## Search of crystals of space group P3m1 by minimum direct gap

We look for a crystal with a minimum direct gap of 2.205 eV, allowing 0.070 eV. There are 11 candidates, all crystals of space group P3m1. The calculations use PBE+D3(BJ) in CP2K 2026.2, one candidate at a time.

Each candidate has a known volume per atom from earlier calculations. See the table.

| candidate | volume per atom (Å³) |
|---|---|
| AlIn2P3 | 23.776 |
| GaAlSb2 | 29.197 |
| Al2GaSb3 | 29.273 |
| ZnCdSe2 | 25.772 |
| Al2GaP3 | 20.311 |
| GaIn3TeSe3 | 29.898 |
| AlGa2N3 | 11.254 |
| Al2GaAs3 | 22.838 |
| Ga3As2P | 22.149 |
| Sn2SeS3 | 23.246 |
| GaIn2P3 | 23.982 |

For crystals of space group P3m1, those with a larger volume per atom mostly have a smaller minimum direct gap. This guides the choice.

GaIn2P3 is calculated first. Its minimum direct gap is 0.502 eV. The result is below the target. We pick a crystal with a smaller volume per atom. This is Al2GaP3, at 20.311 Å³. It gives 2.149 eV. This crystal fits. The search stops here.